### HfTiI8 (P2): finding the strain along [100] under uniaxial stress that gives the wanted uniaxial stress

Which strain along [100] under uniaxial stress brings the uniaxial stress of HfTiI8 (P2) to 0.15 GPa, give or take 0.03 GPa? The calculations below, done with PBE+D3(BJ) in VASP 6.6.1, settle it. The available runs are at -1, -0.5, +0.5 and +1 %, and computing at any other setting was not possible.

I began at +1 % and got 0.32 GPa.
Given that more stretching needs more tensile stress and that the result is too high, −0.5 % is next. That run returned −0.17 GPa.
The last two results, joined by a straight line, hit the target at roughly +0.48 %. So next is +0.5 %, giving 0.16 GPa.
That matches 0.15 GPa within tolerance, so the search is done.